**Adjusting biaxial strain in the (110) plane to reach a set mean nearest-neighbour distance for ZrHfTi2O8 (P-4m2)**

Question: at which biaxial strain in the (110) plane does the mean nearest-neighbour distance of ZrHfTi2O8 (P-4m2) reach 1.970 Å, within 0.001 Å? Answered by calculations with PBEsol in VASP 6.6.1. Only the following settings are open for runs: -2.4, -1.6, -0.8 and 0 %.

First run at 0 %: 1.979 Å. Current value: too high. Since stretching a crystal usually moves its atoms apart, the next setting is -0.8 %. Result: 1.974 Å. Straight-line estimate: -1.44 %. Next run at the nearest available setting, -1.6 %. Result 1.970 Å. The target was 1.970 Å, and this result is within tolerance. Done.